**Matching a required ionisation energy within films with (10-10) faces that contain tellurium**

The aim is to find which of 8 films with (10-10) faces that contain tellurium has an ionisation energy of 5.95 eV, to within 0.05 eV. The ionisation energy is calculated for one candidate at a time with r2SCAN in VASP 6.6.1.

Earlier calculations give the following band gap for the candidates:

| candidate | crystal structure | film | band gap (eV) |
|---|---|---|---|
| CdTe(10-10) | wurtzite | 7.9 Å | 1.80 |
| Mg3Zn2CdTe6(10-10) | P31m | 6.7 Å | 2.77 |
| NaLaTe2(10-10) | R-3m | 5.3 Å | 0.87 |
| Pb6Te5Se(10-10) | P-3m1 | 3.9 Å | 0.70 |
| HgTe(10-10) | wurtzite | 4.0 Å | 1.16 |
| MgTe(10-10) | NiAs type | 14.5 Å | 1.72 |
| Cd3TeSe2(10-10) | P6_3mc | 7.6 Å | 1.46 |
| ZnTe(10-10) | P6_3mc | 11.1 Å | 1.75 |

For films with (10-10) faces that contain tellurium, previous results suggest that the ionisation energy is mostly higher when the band gap is larger, and the candidates are chosen with this in mind. Cd3TeSe2(10-10) is tried first and gives 5.58 eV. The result falls short of the target, so a crystal with a larger band gap is needed. ZnTe(10-10), with 1.75 eV, gives 5.36 eV. Against expectation, the value for ZnTe(10-10) is further from the target, so the band gap is only part of the picture. As the result is too low, the search moves to a larger band gap, choosing Mg3Zn2CdTe6(10-10) (2.77 eV). This gives 5.92 eV. This is the crystal that matches 5.95 eV, so the search finishes here.